The task is to find the biaxial strain in its plane at which PtSe2 (single layer) has a mean nearest-neighbour distance of 2.524 Å, within 0.002 Å, using PBEsol calculations in VASP 6.6.1. Here the choice is restricted: a run can be set up at -1.5, 0, +1.5 and +3 %, but nowhere else.

To begin with, a calculation at 0 % yields 2.499 Å. It is well established that stretching a crystal usually moves its atoms apart. Given that the current value is too low, +3 % is the natural next choice, and it yields 2.523 Å. With that, the target of 2.524 Å is met within the tolerance after two runs.